We search 10 crystals of three elements for an effective electron mass of 0.425 mₑ within 0.020 mₑ, computing one candidate at a time with GLLB-SC in GPAW. All calculations use geometries relaxed beforehand with r2SCAN.

The following table shows, for each candidate, the minimum direct gap that earlier calculations report.

| candidate | structure | minimum direct gap (eV) |
|---|---|---|
| ZrSiC2 | R3m | 2.083 |
| CdPbSe2 | P-4m2 | 2.022 |
| Si5GeN8 | I-4 | 5.992 |
| Ga2PbTe4 | Cccm | 1.502 |
| Zn3SeS2 | I-4m2 | 3.042 |
| Rb3BrO | Pm-3m | 3.570 |
| InAlSb2 | I-42d | 1.209 |
| Hf3Si3N8 | C2 | 3.678 |
| CsPbI3 | cubic perovskite | 2.417 |
| AlBN2 | Pca2_1 | 7.592 |

For crystals of three elements, previous calculations show that minimum direct gap and effective electron mass mostly rise together. A larger minimum direct gap thus points to a larger effective electron mass, and we choose accordingly. For ZrSiC2, the first candidate, you obtain 0.596 mₑ. The result lies above the target. You move to a smaller minimum direct gap and pick Ga2PbTe4 (1.502 eV), which yields 0.295 mₑ. A straight line through the last two results puts the target at a minimum direct gap of about 1.753 eV. Of the candidates left, CdPbSe2 comes nearest with 2.022 eV, and it gives 0.331 mₑ. The search ends here without a match. The results so far and the rule that guides the search place the minimum direct gap of the wanted crystal between 2.022 eV and 2.083 eV, but none of the untried candidates lies in that range. The closest result is that of CdPbSe2, at 0.331 mₑ.